At which biaxial strain in its plane does the ionisation energy of ZrHf2S6 (single layer) come to 6.41 eV, to within 0.02 eV? We answer this question with PBE calculations in GPAW 26.7.0. It should be mentioned that the crystal structures had been relaxed with PBEsol before these values were calculated. The search is restricted to the settings at which runs can be performed, namely -2, -1, 0, +1 and +2 %.

Starting at 0 %, we obtain 6.33 eV.

Because the value is too low and its dependence on the setting is not yet known, a second run follows at -2 %. It gives 6.16 eV.

Drawing a straight line through the two most recent points, we expect the target at roughly +0.9 %. The closest setting we can use is +1 %. It gives 6.40 eV.

This value is close enough to 6.41 eV, and the search is complete after three runs.